Finding the biaxial strain in the (001) plane that gives CaCO3 (Pnma) a target minimum direct gap

Question: at which biaxial strain in the (001) plane does the minimum direct gap of CaCO3 (Pnma) reach 4.635 eV, within 0.007 eV? Calculations with LDA in CP2K 2026.2 answer it. The crystal structures come from an earlier relaxation with r2SCAN. Runs are available only at -1.6, -0.8, 0, +0.8 and +1.6 %.

At 0 %, the first run gives 4.673 eV. Too high. A second run at -1.6 % shows which way to go. It gives 4.593 eV. A straight line through the two latest runs meets the target at about -0.76 %. At -0.8 %, the nearest setting, the run gives 4.635 eV. The run at -0.8 % gives 4.635 eV, which meets the target. Total: three runs.